Calculations in MACE with MACE-MPA-0 give the Young's modulus of one candidate at a time. The search covers 12 crystals of space group P4/mmm. The target is 271.08 GPa, within 8.00 GPa. Each candidate has a known mean nearest-neighbour distance. These values come from earlier calculations and are listed below.

| candidate | mean nearest-neighbour distance (Å) |
|---|---|
| TiNiSi2 | 2.562 |
| Pt6PbSb | 2.877 |
| Sr2Hf3PbO9 | 2.238 |
| LaMg2Mn | 2.976 |
| ScNbC2 | 2.272 |
| Mn5Co3Pt2 | 2.561 |
| Ca4AsPO | 2.570 |
| SrHfAl2O6 | 1.994 |
| GaFe3Co4 | 2.472 |
| CoRuSi4 | 2.354 |
| Cu6PbSb | 2.751 |
| FeNi6Pt | 2.512 |

We can use a trend here. Earlier results for crystals of space group P4/mmm show that the Young's modulus is mostly lower where the mean nearest-neighbour distance is larger. This points to the next candidate.

The first candidate is Mn5Co3Pt2. Its Young's modulus comes out at 212.45 GPa.

That is too low. So a crystal with a smaller mean nearest-neighbour distance comes next: CoRuSi4, whose mean nearest-neighbour distance is 2.354 Å. It gives 99.21 GPa.

This goes against the rule of thumb. CoRuSi4 moved the result away from the target. Other factors matter besides mean nearest-neighbour distance. The search continues. As the value is too low, the next candidate should have a smaller mean nearest-neighbour distance. For SrHfAl2O6, with 1.994 Å, the calculation gives 269.64 GPa.

The search ends with SrHfAl2O6. Its value of 269.64 GPa lies within the tolerance. Total: three runs.